### Finding the pressure that gives SiCO4 (Cmmm) a desired minimum direct gap

At which pressure does the minimum direct gap of SiCO4 (Cmmm) come to 4.32 eV, within a tolerance of 0.01 eV? To answer this, a series of HSE06@PBE calculations was run in GPAW. The calculations start from crystal structures that had already been relaxed with PBE+D3(BJ). Calculations are available only at 0, 1, 2 and 3 GPa, so the answer can be given only in terms of these settings.

The first run, at 1 GPa, gives 4.45 eV. Since the result is too high and the direction of change is not yet known, a second run is carried out at 3 GPa, which yields 4.32 eV. Since this agrees with the target of 4.32 eV within the tolerance, no further runs are needed.